The question is at which biaxial strain in the (100) plane the density of ScAlN2 (P4/mmm) reaches 4.18 g/cm³, within 0.01 g/cm³. I answered it with PBEsol calculations in the unnamed plane-wave code. The available settings for runs are -0.8, 0, +0.8 and +1.6 %, and no others.

Starting at +0.8 % gives 4.13 g/cm³.

The value so far is too low. Since stretching a crystal usually lowers its density, the next run was 0 %, which gave 4.18 g/cm³. This meets the target of 4.18 g/cm³ within the tolerance, and the search stops after two runs.